For Ca5ZnO6 (P-6m2), the biaxial strain in the (0001) plane required for a band gap of 2.43 eV within 0.01 eV is located by successive PBE+D3 runs in VASP. Crystal structures were relaxed beforehand with r2SCAN. Calculations are available only at the following settings: -1.5, 0, +1.5 and +3 %.

The first run, at 0 %, gives 2.36 eV.
Since the value is too low and its dependence on the setting is unknown, a second point at -1.5 % is calculated: 2.43 eV.
The target of 2.43 eV is thus reached within tolerance after two runs.